At which strain along [010] under uniaxial stress does the volume per atom of K3Na2Cl5 (Immm) reach 26.800 Å³ within 0.010 Å³? Determined by calculations with PBEsol in GPAW. The available settings are limited to -0.5, 0, +0.5 and +1 %.

Run 1 at +0.5 %: 26.905 Å³. As stretching a crystal usually gives it more volume, a value that is too high points to 0 %. That run gives 26.806 Å³. This meets the target: 26.806 Å³ at 0 %, reached in two runs.